**Tuning the density of Sn3Pb4Se2S5 (R3m) by biaxial strain in the (0001) plane**

I want to know at what biaxial strain in the (0001) plane the density of Sn3Pb4Se2S5 (R3m) comes to 6.74 g/cm³, within 0.01 g/cm³, and I determine this from PET-MAD-S 1.6 calculations run in UPET 0.3.1. I can run the calculation at -3, -2, -1 and 0 % and at no other setting.

Starting point: 0 %, with a result of 6.68 g/cm³. The value so far is too low. Since stretching a crystal usually lowers its density, I moved to -2 %, which gave 6.80 g/cm³. A linear estimate from the last two points puts the target near -1.0 %. I ran the closest setting, -1 %, and got 6.74 g/cm³. That is within tolerance, so I stopped there.